Among 15 crystals of four elements, the one sought has a Debye temperature of 439.32 K, allowing 20.00 K. Its Debye temperature is obtained candidate by candidate with PET-OMAD-S+D3(BJ) in UPET.

Known values of the volume per atom from earlier calculations are collected for all candidates here.

\begin{tabular}{lrr}
\hline
candidate & structure & volume per atom (Å³) \\
\hline
Cd5Te2Se2S & R3m & 28.7 \\
Sc2Al3InN6 & P-3m1 & 9.7 \\
Zn6Te2Se3S & C2 & 22.8 \\
MgZn5Te3S3 & P3m1 & 23.3 \\
AlGaInAs3 & Imm2 & 23.8 \\
Zn5TeSeS3 & Imm2 & 20.8 \\
Sc4AlInN6 & C2/m & 10.7 \\
ZrHfPb2S6 & Pmc2\_1 & 21.4 \\
ScAlIn2N4 & Cm & 13.5 \\
Al2In5As6N & Imm2 & 23.8 \\
Al4GaInN6 & Cm & 11.2 \\
Zn2SiGeSb4 & I-4 & 26.6 \\
YSc4InN6 & Cm & 11.6 \\
Ti2Pt2SiGe & P-4m2 & 16.4 \\
Zn5CdTe3Se3 & P3m1 & 25.2 \\
\hline
\end{tabular}

In earlier results for crystals of four elements, crystals whose volume per atom is larger mostly had a lower Debye temperature. The search follows this rule within the family.

The search opens with AlGaInAs3, whose Debye temperature comes out as 282.79 K.

The value is below the target. A candidate with a smaller volume per atom, Zn5TeSeS3 at 20.8 Å³, gives 295.65 K.

Since the result falls short of the target, Ti2Pt2SiGe follows, its volume per atom being smaller at 16.4 Å³. The result is 343.09 K.

With the result too low, YSc4InN6 is chosen for its smaller volume per atom of 11.6 Å³. It returns 719.72 K.

From a linear estimate the target lies near a volume per atom of 15.2 Å³. Among the candidates left, ScAlIn2N4 at 13.5 Å³ is closest. It returns 443.47 K.

That value meets the target of 439.32 K, so this crystal is the one looked for.